## Searching single layers for a chosen band gap

Among 10 single layers, which has a band gap of 1.6 eV? We accept a deviation of 0.1 eV. The band gap comes from TPSS calculations in VASP, one candidate at a time.

From earlier calculations, the candidates have these mean nearest-neighbour distances:

```
candidate  mean nearest-neighbour distance (Å)
Ge2Bi2S5                                 2.733
AlBN2                                    1.539
NiI2                                     2.739
NiCl2                                    2.399
MoSeS                                    2.459
SnPbO2                                   2.271
Sb2Se3                                   2.848
Ge2Sb2S5                                 2.692
NiBr2                                    2.547
NiF2                                     2.028
```

Among single layers, those with a larger mean nearest-neighbour distance mostly have a smaller band gap, according to earlier results. The search follows this.

First comes Ge2Sb2S5, with a result of 0.7 eV. That is too low. So we take a crystal with a smaller mean nearest-neighbour distance: SnPbO2, at 2.271 Å. It gives 2.6 eV. A linear estimate from the last two points gives a mean nearest-neighbour distance of about 2.493 Å. Of those left, MoSeS comes nearest, with 2.459 Å. It gives 1.6 eV. That matches the target of 1.6 eV. The search ends here.